## Finding a target formation energy among crystals of space group Fm-3m

Calculations with SevenNet-0 in SevenNet 0.13.0, one candidate at a time, should find which of 8 crystals of space group Fm-3m has a formation energy of −3.21 eV/atom within 0.08 eV/atom. The following table collects the mean nearest-neighbour distance of the candidates, as earlier calculations give it.

| candidate | mean nearest-neighbour distance (Å) |
|---|---|
| Na3CeF6 | 2.4186 |
| Cs2GaAgF6 | 2.2519 |
| NaPb2Se6I | 2.8013 |
| LaTaPb2O6 | 2.2502 |
| K2TaNbS6 | 2.6157 |
| Ba2ScTaO6 | 2.2147 |
| Ca6Ge2SO | 2.6246 |
| K3PBr6 | 2.9018 |

To choose among the candidates, the search uses what earlier results show for crystals of space group Fm-3m, namely that a larger mean nearest-neighbour distance mostly comes with a higher formation energy.

1. The search starts with LaTaPb2O6, whose formation energy comes out as −2.22 eV/atom.
2. Too high, so we pick a crystal with a smaller mean nearest-neighbour distance, namely Ba2ScTaO6 at 2.2147 Å. It yields −3.24 eV/atom.

That matches the target of −3.21 eV/atom, and the search stops after two runs.